**Which biaxial strain in the (110) plane brings the band gap of SrF2 (fluorite) to a set value**

The question is which biaxial strain in the (110) plane gives SrF2 (fluorite) a band gap of 6.90 eV, to within 0.01 eV, and it is answered by PBEsol calculations in Quantum ESPRESSO. Calculations are available only at -1.2, 0, +1.2 and +2.4 %, so the answer has to be chosen from among these settings.

The first run, at 0 %, gives 6.86 eV. The value is below the target, but one run alone does not show the direction, so we try +1.2 % next and obtain 6.77 eV. That step went the wrong way, so the next run is at -1.2 %, in the opposite direction, and gives 6.90 eV. This is within the tolerance, so the search ends here after three runs.